An ionisation energy of 3.67 eV is wanted, within 0.10 eV. The candidates are 10 films that contain lithium. Each is calculated in turn, with LDA in VASP.

For each candidate, band gap has already been calculated. The results are given in the table.

```
candidate	crystal structure	film	band gap (eV)
Li3Sb(11-20)	P6_3/mmc	4.6 Å	0.811
LiBeAs(001)	P4/nmm	6.1 Å	1.221
LiNb2HO6(0001)	–	9 Å, H at the surface	3.401
LiSbSe2(010)	Cm	8.4 Å	0.162
Li2HfO3(100)	C2/m	18.7 Å	4.040
LiGaO2(11-20)	R-3m	8.7 Å	2.639
Li3ICl2(100)	I4/mmm	7.8 Å	3.110
Li2ZrMoO6(11-20)	R-3	7.6 Å	1.962
LiAgS(100)	Cmcm	6.8 Å	1.972
Li2LuCl5(100)	I4/m	4.0 Å	1.857
```

Earlier results for films that contain lithium show that those with a larger band gap mostly have a higher ionisation energy. This is used to guide the choice.

For LiGaO2(11-20), taken first, an ionisation energy of 6.23 eV is found.

The result is too high. A smaller band gap is therefore sought. Li3Sb(11-20) is chosen (0.811 eV), and it gives 3.61 eV.

This crystal meets the requirement. The search is finished after two runs.